Which of the crystals that contain nitrogen meets a target minimum direct gap

Among 12 crystals that contain nitrogen, which one reaches a minimum direct gap of 1.40 eV, within 0.10 eV? Calculations with PBEsol in Quantum ESPRESSO 7.5 go through them one at a time.

The table below shows each candidate's mean nearest-neighbour distance, as found in earlier calculations.

\begin{tabular}{lr}
\hline
candidate & mean nearest-neighbour distance (Å) \\
\hline
CsLiSnN2 (P-4m2) & 2.296 \\
Al2InN3 (Immm) & 2.048 \\
Sc3Si6N11 (P4bm) & 1.781 \\
Sr2CN2Cl2 (C2/m) & 2.119 \\
Sc3InN4 (P-6m2) & 2.137 \\
Sc5GaN6 (P2/m) & 2.197 \\
Ge2SiN4 (Cc) & 1.783 \\
Be2CdN2 (P-3m1) & 1.918 \\
Al2Ga3InN6 (Pm) & 1.925 \\
Y2ScAlN4 (P2/m) & 2.246 \\
ScAl2GaN4 (R-3m) & 2.082 \\
YAl2N3 (Cmc2\_1) & 1.948 \\
\hline
\end{tabular}

Previous results for crystals that contain nitrogen point to a simple pattern. Where the mean nearest-neighbour distance is larger, the minimum direct gap is mostly smaller, and the search follows that. The search opens with Be2CdN2, and the result is 1.62 eV. That is too high, so a crystal with a larger mean nearest-neighbour distance is next: Al2Ga3InN6, whose mean nearest-neighbour distance is 1.925 Å. It gives 1.44 eV. This is the crystal we were looking for, found after two runs.